For Ca3P2 (P-3m1), we seek the strain along [11-20] under uniaxial stress at which the transverse strain equals 1.46 % within 0.10 %, using PBEsol calculations in VASP 6.6.1. For reference, the available settings are -2, -1, +1 and +2 %, and no others.

At +1 %, the first calculation yields -0.78 %. The value so far is too low. Since a crystal that is stretched in one direction usually shrinks across it, the next run moves to -1 %, which gives 0.76 %. A linear estimate from the last two runs puts the target near -1.9 %. The closest setting that can be used is -2 %, and it gives 1.45 %. The result meets the target within the tolerance, which ends the search after three runs.